Setting the mean nearest-neighbour distance of In6AsP5 (R3) by adjustment of share of In replaced by Al

The objective is a mean nearest-neighbour distance of 2.5545 Å for In6AsP5 (R3), to within 0.0090 Å, by adjusting the share of In replaced by Al. Each run is a PET-OMAD-S calculation in UPET. Only the following settings can be evaluated: 0, 16.7, 50, 83.3 and 100 %.

The search begins at 16.7 %, which gives 2.4768 Å. With the value too low and only one run available, the correct direction is unknown. A run at 0 % gives 2.5513 Å. This meets the tolerance, and the search is complete after two runs.